**Mg2Ti3O8 (P6_3mc): setting the transverse strain by changing the strain along [0001] under uniaxial stress**

This search looks for the strain along [0001] under uniaxial stress at which the transverse strain of Mg2Ti3O8 (P6_3mc) comes to 0.12 %, within 0.03 %. Each run uses SevenNet-l3i5 in SevenNet. Only the values -1.5, -0.75, +0.75 and +1.5 % can be sampled in the calculations.

A first run at -1.5 % yields 0.28 %. The last value was too high. It is known that a crystal that is stretched in one direction usually shrinks across it. This points to -0.75 % as the next setting. The run gave 0.14 %. This meets the target of 0.12 % within the tolerance. The search ends.